# Screening single layers for a given effective electron mass

This section asks which of 11 single layers reaches an effective electron mass of 0.69 mₑ, to within 0.05 mₑ. Candidates are calculated one by one with LDA in GPAW 26.7.0. Each crystal structure had first been relaxed using r2SCAN+D3(BJ).

The minimum direct gap of each candidate is known from earlier calculations. The following table lists these values.

```
candidate	minimum direct gap (eV)
BiSb5Te7Se2	0.916
MgCl2	4.448
GaInSe2	1.520
HfS2	1.899
SiP2	1.460
InS	1.769
BiSb3Te5Se	0.931
Hf3SeS5	1.597
CuI	2.089
CdCl2	3.902
BiSb5Te9	0.955
```

The choice of candidates rests on earlier results for single layers. In these, the effective electron mass is mostly larger where the minimum direct gap is larger.

1. The first calculation is for MgCl2. It yields an effective electron mass of 2.33 mₑ.
2. Since the result is too high, GaInSe2 is chosen next for its smaller minimum direct gap of 1.520 eV. It yields 0.15 mₑ.
3. Line through the last two results: minimum direct gap ≈ 2.245 eV. Nearest candidate left is CuI at 2.089 eV. It gives 0.32 mₑ.
4. A result that is too low calls for a larger minimum direct gap. The candidate CdCl2 has 3.902 eV. It yields 1.40 mₑ.

The four runs did not yield a crystal that meets the target of 0.69 mₑ. On the basis of the results and the search rule, such a crystal would have a minimum direct gap between 2.089 eV and 3.902 eV. There is no remaining candidate in that range. The closest value obtained was 0.32 mₑ, for CuI.